The pressure required for a target volume per atom in ZrSiO4 (Cmmm)

To locate the pressure that brings the volume per atom of ZrSiO4 (Cmmm) to 10.185 Å³ (tolerance 0.050 Å³), we carried out a series of PBE calculations with VASP 6.6.1. Calculations are available only at the following settings: 0, 3, 6 and 12 GPa.

We began at 0 GPa, which yields 10.546 Å³. It is known that pressure lowers the volume per atom. As the value so far was too high, the search moved to 6 GPa, where the result was 10.289 Å³.

The previous change moved the value toward the target without reaching it. Proceeding further, to 12 GPa, yields 10.062 Å³. The search ends without a setting that meets the tolerance. The target of 10.185 Å³ falls between the results obtained at 6 GPa and 12 GPa, which are adjacent among the available settings. The nearest value, 10.289 Å³, belongs to 6 GPa. A straight line between the two results would reach the target at about 8.7 GPa.